Which of these 10 crystals of space group C2/m has a minimum direct gap of 1.5 eV, within 0.1 eV? The minimum direct gap is calculated for one candidate at a time with PBE in CP2K 2026.2. The crystal structures were relaxed beforehand with LDA.

The mean atomic mass of each candidate is known in advance and listed here.

| candidate | mean atomic mass (u) |
|---|---|
| CdSnO3 | 56 |
| ScAlN2 | 25 |
| Si5Sn | 43 |
| ZrTi3O8 | 30 |
| Sc3GaIn2N6 | 43 |
| SiGe4 | 64 |
| Li2TaSbO6 | 41 |
| ScGaN2 | 36 |
| VCd2AsO7 | 42 |
| Li2TaVO6 | 34 |

Among crystals of space group C2/m, a higher mean atomic mass has mostly gone with a smaller minimum direct gap in earlier results. That guides the choice here.

First up is Sc3GaIn2N6, with a minimum direct gap of 0.9 eV. Since the result is too low, we turn to ScGaN2, which has a lower mean atomic mass (36 u). It gives 1.4 eV. At 1.4 eV, ScGaN2 meets the target.